Which of these 8 crystals of space group P4mm that contain phosphorus has a lattice parameter c of 6.898 Å, give or take 0.020 Å? One candidate at a time, PBEsol calculations in the unnamed plane-wave code answer that. The table lists the known mean atomic mass for each candidate.

| candidate | mean atomic mass (u) |
|---|---|
| Zn2Ni2AsP | 59.0 |
| SrZn2AsP | 64.9 |
| SrMg2AsP | 48.4 |
| KTi2PC | 35.6 |
| SrHg2AsP | 118.9 |
| CsTi2PC | 54.3 |
| SrCd2AsP | 83.7 |
| RbTi2PC | 44.8 |

To pick the next candidate, it helps that earlier results for crystals of space group P4mm that contain phosphorus show the lattice parameter c mostly rising with the mean atomic mass: a higher mean atomic mass tends to mean a larger lattice parameter c. The first candidate is SrHg2AsP, and its lattice parameter c comes out as 7.024 Å. Since the result is above the target, I picked SrCd2AsP, with a lower mean atomic mass of 83.7 u, and got 7.086 Å. That moved away from the target for SrCd2AsP, so the rule based on mean atomic mass clearly has limits. With the last result too high, Zn2Ni2AsP follows (mean atomic mass 59.0 u, which is lower), and it gives 6.672 Å. Drawing a straight line through the last two points, the target sits near a mean atomic mass of 72.5 u. The closest remaining candidate is SrZn2AsP at 64.9 u, which gives 6.909 Å. This crystal matches 6.898 Å within tolerance, which ends the search.